The aim is to find the strain along [0001] under uniaxial stress at which the phonon-limited resistivity at 300 K of PdTe (NiAs type) reaches 19.7 μΩ cm within 0.1 μΩ cm. Each run uses PBEsol in the unnamed code. Only the settings -3.6, -2.4, -1.2 and 0 % are available for calculation.

A first calculation at 0 % gives 21.7 μΩ cm. At the starting setting, which lies at one end of the range, the value came out too high. All remaining candidates lie on one side of this setting. Of these, -2.4 % was run next. Its result is 20.2 μΩ cm.

From a straight line through the last two results, the target lies at about -3.2 %. The next run is at -3.6 % and gives 19.7 μΩ cm. This is within the tolerance. The search is complete.